At which isotropic strain does the pressure of AgInTe2 (chalcopyrite) reach 2.5 GPa, within 0.2 GPa? Calculations with LDA in the unnamed plane-wave code answer this question. Calculations can only be run at -3, -2.25, -1.5 and -0.75 %.

With the first setting, -3 %, the value is 5.7 GPa. It is known that compressing the lattice raises the pressure. As the current value is too high, the next setting is -2.25 %, and it gives 4.0 GPa. According to a straight line through the last two runs, about -1.59 % should meet the target. The run at -1.5 %, the closest setting, gives 2.5 GPa. This lies within the tolerance, and the search ends here.